We search 13 crystals of space group R32 for one with a minimum direct gap of 1.7 eV, allowing 0.2 eV either way. Each candidate is calculated on its own, with HSE06@PBE in GPAW. The crystal structures themselves come from an earlier relaxation with r2SCAN, a separate method. The mean atomic mass is already known for every candidate. Here it is:

```
candidate   mean atomic mass (u)
RbZn2BH2O3                    31
BaZrAl2O6                     38
CaZrAl2O6                     28
SrZrAl2O6                     33
ZrIn2SnO6                     54
BaAl2SnO6                     41
KBe2BBr2O3                    31
HfAl2PbO6                     54
LaAl2InO6                     40
YAlO3                         33
LaYAl2O6                      38
SiO2                          20
Ga7Te10                      104
```

We can use a trend seen in earlier results for crystals of space group R32. Those with a higher mean atomic mass mostly have a smaller minimum direct gap, which tells us where to look.

First we calculate HfAl2PbO6 and get a minimum direct gap of 4.6 eV. That is too high, so next we try a crystal with a higher mean atomic mass: Ga7Te10, whose mean atomic mass is 104 u. It gives 1.6 eV. That is the crystal we wanted. The search ends here.